**Screening point defects in crystals that contain oxygen for a target defect formation energy**

To find a defect formation energy of 8.2 eV within 0.4 eV among 12 point defects in crystals that contain oxygen, candidates are calculated one at a time with PBEsol in VASP.

From earlier calculations, the candidates have the following outward shifts of the neighbours.

| candidate | crystal structure | defect | mean outward shift of neighbours (Å) |
|---|---|---|---|
| Ge2N2O | Cmc2_1 | O vacancy, cell of 29 atoms | −0.264 |
| Li14P2N6O3 | P-3 | Li vacancy (9-fold site), cell of 24 atoms | −0.066 |
| Sc4SnO8 | C2/m | O vacancy (next to 2 Sc and 1 Sn), cell of 25 atoms | −0.015 |
| Mg4ZnO5 | R-3m | Mg vacancy (site 1 of 2), cell of 39 atoms | 0.129 |
| MgGeO3 | C2/m | O vacancy (next to 3 Ge and 1 Mg), cell of 29 atoms | −0.068 |
| La3YO6 | P3m1 | O vacancy (site 6 of 6), cell of 29 atoms | 0.023 |
| Al2GaInO6 | R3 | Al-on-Ga antisite, cell of 40 atoms | −0.055 |
| MgAlGaO4 | R3m | O vacancy (next to 1 Ga and 3 Mg), cell of 27 atoms | −0.145 |
| Si4SeN4O | Cm | Si vacancy (4-fold site), cell of 29 atoms | 0.138 |
| CsOs2O6 | Fd-3m | Cs vacancy, cell of 35 atoms | 0.059 |
| Sr3TiNb2O9 | P-3m1 | Sr vacancy (site 1 of 2), cell of 29 atoms | 0.041 |
| ZrTi3O8 | Cmmm | Ti vacancy (site 2 of 2), cell of 23 atoms | 0.201 |

For point defects in crystals that contain oxygen, earlier results indicate that the defect formation energy is mostly higher where the outward shift of the neighbours is larger. This guides the choice.

First, the Sr vacancy in Sr3TiNb2O9 is calculated, giving 3.1 eV.

The value falls short of the target, so the Ti vacancy in ZrTi3O8, with a larger outward shift of the neighbours of 0.201 Å, comes next and gives 15.2 eV.

A straight line through the last two results puts the target at an outward shift of the neighbours of about 0.108 Å. Of those left, the Mg vacancy in Mg4ZnO5 (0.129 Å) comes nearest and gives 7.9 eV.

This crystal matches the target of 8.2 eV within tolerance and is the one sought, found after three runs.